## Search of crystals that contain zirconium for a given mean nearest-neighbour distance

Among 12 crystals that contain zirconium, one with a mean nearest-neighbour distance of 2.133 Å, within 0.030 Å, is sought. Candidates are calculated one at a time with r2SCAN in VASP.

The candidates, with their known mean atomic mass:

| candidate | mean atomic mass (u) |
|---|---|
| Zr5TiN6 (Pmmm) | 49 |
| ZrHfTiSe6 (P3m1) | 88 |
| ZrSi2GeO8 (C2) | 29 |
| Ca3ZrSn2O9 (Cmmm) | 40 |
| ZrMnIrGe (F-43m) | 103 |
| Zr4HfN5 (I4/mmm) | 61 |
| ZrHfTi2N4 (I4/mmm) | 53 |
| ZrHf2GeO8 (Pm) | 54 |
| Zr2HfTiO8 (I-42m) | 45 |
| BaSrZrHfO6 (C2/c) | 59 |
| Zr4CN3 (R-3m) | 52 |
| Zr2Nb3C2N3 (I4mm) | 53 |

Among crystals that contain zirconium, those with a higher mean atomic mass have mostly had a larger mean nearest-neighbour distance in earlier results, and the choice of candidates follows this.

1. The search starts with Zr4CN3, whose mean nearest-neighbour distance comes out as 2.299 Å.
2. The result is too high, so Ca3ZrSn2O9 follows, with a lower mean atomic mass of 40 u. It yields 2.140 Å.

With the result inside the tolerance of the target, this crystal is the one sought. The search took two runs.